This search goes through 10 crystals of space group R3m looking for an effective hole mass of 1.7 mₑ (tolerance 0.1 mₑ). Each candidate is calculated on its own, using RPBE in SIESTA. From earlier calculations we already know the minimum direct gap for every candidate. Here they are:

<table>
<tr><th>candidate</th><th>minimum direct gap (eV)</th></tr>
<tr><td>Al6InSb7</td><td>0.7</td></tr>
<tr><td>Al5As3P2</td><td>2.0</td></tr>
<tr><td>ZnHgSeS</td><td>0.4</td></tr>
<tr><td>Cd6HgTe7</td><td>0.4</td></tr>
<tr><td>Al8As5P3</td><td>1.9</td></tr>
<tr><td>AlInAs2</td><td>0.3</td></tr>
<tr><td>ScGaO3</td><td>1.9</td></tr>
<tr><td>BaTiO3</td><td>3.3</td></tr>
<tr><td>Mg5TeSe2S2</td><td>1.5</td></tr>
<tr><td>Mg2Zn3Cd2Se7</td><td>1.1</td></tr>
</table>

Earlier work on crystals of space group R3m suggests a rule of thumb: where the minimum direct gap is larger, the effective hole mass is mostly larger too. We follow it here.

1. Run 1 is Al5As3P2, and the effective hole mass comes out as 0.3 mₑ.
2. Too low, so we chose BaTiO3, with a larger minimum direct gap of 3.3 eV. It gives 1.6 mₑ.

That matches 1.7 mₑ within the tolerance, so this is our crystal.